I looked for the strain along [110] under uniaxial stress at which the volume per atom of LiHg (CsCl type) hits 17.517 Å³ (tolerance 0.006 Å³), using PBEsol in GPAW 26.7.0. Runs are only available at -1.5, -0.75, 0, +0.75 and +1.5 %.

At 0 % the result is 17.537 Å³. Stretching a crystal usually gives it more volume. With the current value too high, that points to -0.75 %, and the run there gives 17.516 Å³. That is within the tolerance, so the search stops here. Interpolated, the exact value 17.517 Å³ falls at about -0.714 %.